### Candidates for a given density among crystals that contain bromine

It is to be found which of 12 crystals that contain bromine reaches a density of 7.93 g/cm³ to within 0.20 g/cm³. For this, SevenNet-0+D3(BJ) calculations in SevenNet are run on one candidate at a time. The mean atomic mass of each candidate is already known and is listed below.

```
candidate     structure  mean atomic mass (u)
C5Br4            P2_1/c                  42.2
MgBr2         CdI2 type                  61.4
K2BrCl             C2/m                  48.4
Cs2Cu2Br3Cl3         Cm                  73.9
Ti2BrN2F           Pmm2                  37.1
Mg2PBr              R3m                  39.9
LiGaBr4            Cmmm                  66.0
KBrO3               R3m                  33.4
Au2IBr           I4_1md                 150.2
Bi4BrCl3O4         Amm2                  90.5
NaBiAsBr            R3m                  96.7
CaHfBr6            Pmma                  87.2
```

For crystals that contain bromine, it is known from earlier results that a higher mean atomic mass mostly goes with a higher density. Candidates are chosen with this in mind. A first calculation was made for Mg2PBr, giving 2.57 g/cm³. To bring the result up, a candidate with a higher mean atomic mass is needed. The next calculation is for Au2IBr, with a mean atomic mass of 150.2 u, and gives 8.06 g/cm³. Since this crystal meets the target, it is taken as the result of the search, which required two runs.